At what pressure is the mean nearest-neighbour distance of Sr2NiIrO6 (I4/m) equal to 2.051 Å, within 0.002 Å? We settle this with PBE calculations in Quantum ESPRESSO. Calculations can be done at 0, 4, 8 and 12 GPa and at no other settings.

Our first calculation is at 0 GPa, and it gives 2.091 Å. We are too high at the moment. Recall that pressure usually brings the atoms closer together. Following that, we try 4 GPa next, which gives 2.077 Å. Drawing a straight line through the last two results, we expect the target at about 11.4 GPa. At 12 GPa, the nearest setting we can use, the result is 2.052 Å. That is within the tolerance, so the search ends here after three runs.